**Selecting from vanadium-doped crystals that contain oxygen for a required substitution energy**

This section describes a search over 9 vanadium-doped crystals that contain oxygen. The target is a substitution energy of 2.17 eV, with a tolerance of 0.20 eV, and each substitution energy is computed with PBE in the unnamed code, one candidate at a time.

Earlier calculations provide the change in volume per atom of every candidate, as summarized in the following table.

| candidate | crystal structure | defect | change in volume (%) |
|---|---|---|---|
| GeO2 | C2/m | V-doped, cell of 36 atoms | 0.49 |
| BaSr2Ti3O9 | P-3m1 | V-doped, cell of 45 atoms | −0.55 |
| GeSnO4 | Cmmm | V-doped, cell of 24 atoms | 0.38 |
| ZrHfTi2O8 | Pmm2 | V-doped, cell of 24 atoms | −0.53 |
| WMoO6 | P4mm | V-doped, cell of 32 atoms | −0.23 |
| Ti3WO8 | Cmmm | V-doped, cell of 24 atoms | −0.45 |
| HfSnO4 | I4_1/amd | V-doped, cell of 24 atoms | −2.34 |
| Ba4Ti2PtO10 | Cmce | V-doped, cell of 34 atoms | −0.42 |
| Zr3HfO8 | Pmm2 | V-doped, cell of 48 atoms | 0.09 |

In vanadium-doped crystals that contain oxygen, as earlier results show, the substitution energy mostly decreases as the change in volume per atom becomes larger. This served as our guide in the search. For V-doped GeSnO4, the first candidate, the calculated substitution energy is −2.32 eV. Since the value is too low, the next choice is V-doped BaSr2Ti3O9, with a smaller change in volume per atom of −0.55 %. Its result is 2.26 eV. That matches the target of 2.17 eV, and the search stops after two runs.